Which of the 16 crystals of three elements has a bulk modulus of 57.3 GPa, to within 7.0 GPa? Calculations with PET-OMAD-S in UPET 0.3.1 answer this, taking one candidate at a time. Known volume per atom of the candidates (earlier calculations):

| candidate | volume per atom (Å³) |
|---|---|
| HfNb3N4 (Pm-3m) | 10.690 |
| ZnHgS2 (P-4m2) | 22.042 |
| SnPbO3 (cubic perovskite) | 13.521 |
| Mg4IBr7 (Cm) | 26.743 |
| InCuTe2 (P-4m2) | 29.773 |
| GaPt6Sb (P4/mmm) | 15.524 |
| ZrCdAg2 (Heusler) | 18.416 |
| LuBSe3 (R-3c) | 23.721 |
| LaY3S4 (Pm-3m) | 21.456 |
| TiAl3C3 (P6_3/mmc) | 10.880 |
| Sb4Te3Se3 (P-1) | 28.886 |
| LiCdPt6 (P4/mmm) | 14.885 |
| InCuSn (P4mm) | 20.387 |
| GaB3As4 (P-43m) | 15.704 |
| TlCu2S2 (I4/mmm) | 18.286 |
| Pb2SeS (P4/mmm) | 27.112 |

In earlier results for crystals of three elements, the bulk modulus mostly falls as the volume per atom rises: a larger volume per atom goes with a lower bulk modulus. The candidates are chosen accordingly.

Mg4IBr7 is calculated first. Its bulk modulus is 28.0 GPa. Since the value lies below the target, LuBSe3 is chosen for its smaller volume per atom of 23.721 Å³. It yields 56.8 GPa. The tolerance is met, and this crystal is the one looked for. The search took two runs.